### Which of the crystals that contain palladium has the wanted mean nearest-neighbour distance

There are 12 crystals that contain palladium to choose from. We want one whose mean nearest-neighbour distance is 1.962 Å, to within 0.020 Å. The mean nearest-neighbour distance is calculated for each candidate in turn, with the unnamed code at the PBEsol level. The mean atomic mass is already known for every candidate. It is listed below.

| candidate | structure | mean atomic mass (u) |
|---|---|---|
| Sc4Pd3PtSb4 | P-43m | 98.43 |
| Na2PdH2 | I4/mmm | 30.88 |
| AgPd2Sn | Heusler | 109.86 |
| Fe3CoPd3 | I4mm | 77.96 |
| Pd3Pt3Si2Ge | Pm | 114.81 |
| InCu4Pd | F-43m | 79.24 |
| PdPtSiGe | Pmc2_1 | 100.55 |
| MnFeCoNi6Pd3 | Pm | 70.09 |
| CoPd3Si8 | Pm-3m | 50.24 |
| La2CdPd2 | P4/mbm | 120.61 |
| InPd | R-3m | 110.62 |
| PdPtSi2 | Pmc2_1 | 89.42 |

Among crystals that contain palladium, a higher mean atomic mass mostly goes with a larger mean nearest-neighbour distance. This comes from earlier results. It helps us pick the next candidate.

First up is InPd, with a mean nearest-neighbour distance of 2.775 Å. The result is above the target. The next candidate should have a lower mean atomic mass. We take CoPd3Si8, whose mean atomic mass is 50.24 u, and get 2.366 Å. Since the value is too high, we look for a lower mean atomic mass. Na2PdH2 has 30.88 u. It gives 1.958 Å. This crystal matches the target within the tolerance. The search is done.